## Finding the share of K replaced by Na at which K2TeO3 (P-3) reaches a target volume per atom

Target: a volume per atom of 17.14 Å³ for K2TeO3 (P-3), with a tolerance of 0.20 Å³. We vary the share of K replaced by Na and calculate each case with PBEsol in GPAW 26.7.0. The available runs are at 0, 25, 50, 75 and 100 % only.

Run one, at 75 %: 16.05 Å³. The value falls short, but one run gives no direction. At 100 % we get 15.00 Å³. Drawing a line through the last two points puts the target near 49 %. We take 50 %, the closest option, and get 17.26 Å³. That is within the tolerance, so the search stops here.